The question here is at which strain along [010] under uniaxial stress the volume per atom of Al4Bi2O9 (Pbam) reaches 12.411 Å³, within 0.008 Å³. We answer it with PBE calculations in the unnamed code. The available settings are limited to -1, 0, +1 and +2 %.

Our first try is at 0 %, which gives 12.355 Å³. Our current value is too low, and stretching a crystal usually gives it more volume. The search therefore moves to +1 %, which gives 12.410 Å³. This lies within the tolerance around the target of 12.411 Å³, and the search stops after two runs.